## Finding the share of Se replaced by S that gives Ti5Se4 (I4/m) a chosen lattice parameter c

Task: find the share of Se replaced by S at which Ti5Se4 (I4/m) has a lattice parameter c of 3.404 Å, give or take 0.006 Å. Each run uses PET-OMAD-S in UPET 0.3.1. The available settings are 0, 25, 50, 75 and 100 %. No others can be run.

Run one, at 75 %, returns 3.305 Å.
That is too low. One run cannot show which way to go, so we try a second setting, at 25 %. It gives 3.369 Å.
Right direction, too small a step. The next run is at 0 %, further on, and gives 3.403 Å.
This is within the tolerance, so the search ends.